Calculations with PBEsol in GPAW search 13 crystals that contain lanthanum for a maximum zone-centre phonon frequency without LO shift of 385.89 cm⁻¹, within 20.00 cm⁻¹. One candidate is calculated at a time.

Earlier calculations give the volume per atom of each candidate. The table below lists them.

```
candidate         structure  volume per atom (Å³)
LaTlS2                 R-3m                 27.99
LaAl3Au                I4mm                 20.53
LaAuO2                 R-3m                 19.09
LaIn3            Cu3Au type                 25.87
LaYO3                  P3m1                 14.63
LaGe2                P6/mmm                 23.29
KLaS2                  R-3m                 28.13
KLaZr2O6             P4/mmm                 13.83
LaH2               fluorite                 14.60
LaAlO3     cubic perovskite                 10.81
La2LuScO6             P-6m2                 15.33
LaScO3                 P3m1                 13.56
LaRu2Si2             I4/mmm                 17.41
```

For crystals that contain lanthanum, earlier results link a larger volume per atom with a lower maximum zone-centre phonon frequency without LO shift in most cases. The choice of the next candidate followed this rule.

The search begins with LaYO3, which gives 493.90 cm⁻¹. The value is too high. The search moves to a larger volume per atom. LaRu2Si2, with 17.41 Å³, gives 398.73 cm⁻¹. The crystal meets the condition. The search took two runs.